Finding the pressure that gives NaCl (rock salt) a target mean nearest-neighbour distance

Runs with SCAN in VASP are used to find the pressure at which the mean nearest-neighbour distance of NaCl (rock salt) equals 2.61 Å within 0.01 Å. Calculations are available only at the following settings: 0, 2, 4, 6 and 8 GPa.

The search begins at 0 GPa, with a result of 2.78 Å. The value so far is too high. Since pressure usually brings the atoms closer together, the next run moves to 2 GPa, which gives 2.73 Å.

The linear estimate from the last two runs is about 6.8 GPa. We take 6 GPa, the nearest setting available, and obtain 2.65 Å. A straight line through the last two runs reaches the target at about 8.0 GPa. The nearest available setting is 8 GPa, which gives 2.62 Å. With this value inside the tolerance, no further runs are needed.